This section searches 9 crystals of space group Cm that contain sulfur for a maximum zone-centre phonon frequency without LO shift of 536.81 cm⁻¹, within 10.00 cm⁻¹. Each candidate is calculated in turn with PBEsol in GPAW.

Earlier calculations give the mean nearest-neighbour distance for every candidate. They are listed below.

| candidate | mean nearest-neighbour distance (Å) |
|---|---|
| Au2HgSiTe3S | 2.46 |
| ZnBeTeS | 2.25 |
| Cu2HgSiTe3S | 2.40 |
| AlGaS3 | 2.30 |
| Ge4TeSeS2 | 2.58 |
| Ge4Te2SeS | 2.65 |
| Ge5Te4S | 2.72 |
| Zn2CdHgS4 | 2.37 |
| Ge3Te2S | 2.67 |

Within crystals of space group Cm that contain sulfur, the maximum zone-centre phonon frequency without LO shift is mostly lower where the mean nearest-neighbour distance is larger. This rule from earlier results directs the search.

A first calculation for Cu2HgSiTe3S yields a maximum zone-centre phonon frequency without LO shift of 437.06 cm⁻¹. The target is higher than this. A smaller mean nearest-neighbour distance is needed. ZnBeTeS, with 2.25 Å, yields 538.92 cm⁻¹. The result matches the target of 536.81 cm⁻¹ within the tolerance. The search ends with this crystal.